Among 12 crystals of space group R-3m, I searched for the one whose minimum direct gap is 1.55 eV, with a tolerance of 0.06 eV. I calculated the minimum direct gap for each candidate in turn using rSCAN in VASP 6.6.1. From earlier calculations, I already knew the formation energy of each candidate. These values are listed here:

```json
[
  {"candidate": "Pb2SeS", "formation energy (eV/atom)": -0.69},
  {"candidate": "RbBiTe2", "formation energy (eV/atom)": -0.71},
  {"candidate": "ZrGeO4", "formation energy (eV/atom)": -2.42},
  {"candidate": "NaSbTe2", "formation energy (eV/atom)": -0.53},
  {"candidate": "ZrTiO4", "formation energy (eV/atom)": -3.41},
  {"candidate": "Ba2SbCl", "formation energy (eV/atom)": -1.87},
  {"candidate": "RbTaN2", "formation energy (eV/atom)": -0.93},
  {"candidate": "SiGe", "formation energy (eV/atom)": 0.02},
  {"candidate": "TlSbTe2", "formation energy (eV/atom)": -0.25},
  {"candidate": "LiSbTe2", "formation energy (eV/atom)": -0.50},
  {"candidate": "RbBiS2", "formation energy (eV/atom)": -0.90},
  {"candidate": "NaTaN2", "formation energy (eV/atom)": -1.15}
]
```

I chose the next candidate based on earlier results for crystals of space group R-3m, where a higher formation energy usually comes with a smaller minimum direct gap.

I started with RbTaN2, which gave 2.09 eV. This was too high, so I chose a crystal with a higher formation energy next: SiGe, whose formation energy is 0.02 eV/atom. It gave 1.20 eV. I drew a straight line through my last two results, which reaches the target at a formation energy of roughly −0.35 eV/atom. I therefore chose TlSbTe2, whose formation energy is −0.25 eV/atom, and got 0.29 eV. Against my expectation, TlSbTe2 moved the result away from the target. So other things besides the formation energy must play a role, and I carried on. Since the result was below the target, I moved to a lower formation energy and tried RbBiS2 (−0.90 eV/atom), which gave 2.06 eV. From a linear estimate based on the last two results, the target should lie near a formation energy of −0.71 eV/atom. The closest remaining candidate was RbBiTe2, at −0.71 eV/atom, which gave 1.54 eV. So this is the crystal I was searching for, and I stopped at this point.